# Biaxial strain in the (001) plane as a control on the in-plane stress of Zr3HfTi2N6 (Amm2)

Which biaxial strain in the (001) plane gives Zr3HfTi2N6 (Amm2) an in-plane stress of −9.38 GPa, within 2.00 GPa? We answer this with PBEsol calculations in SIESTA. We treat the settings as a discrete list: -3, -1.5, +1.5 and +3 %. A run at any value outside this list is not possible.

A first calculation at +3 % gives 16.23 GPa.

The value so far is too high. Since more stretching needs more tensile stress, we move to −1.5 %, which gives −10.69 GPa.

This is within the tolerance, so the search stops here.